**The pressure at which SnF4 (C2/c) reaches a given change in volume per atom**

We seek the pressure at which SnF4 (C2/c) has a change in volume per atom of -5.69 %, to within 0.30 %, and determine it with HSE06+D3 calculations in VASP. Calculations are available only at the following settings: 1, 2, 3 and 4 GPa.

A first calculation at 2 GPa yields -4.69 %. The value is too high. Since one run alone does not show which way to go, we make a second at 3 GPa, which gives -6.31 %. Between the results for 2 GPa and 3 GPa, which are neighbours among the available settings, lies the target of -5.69 %. Neither result falls within the tolerance, so no setting satisfies the search. The nearer is 3 GPa, giving -6.31 %, and a straight line between the two results would reach the target at about 2.6 GPa.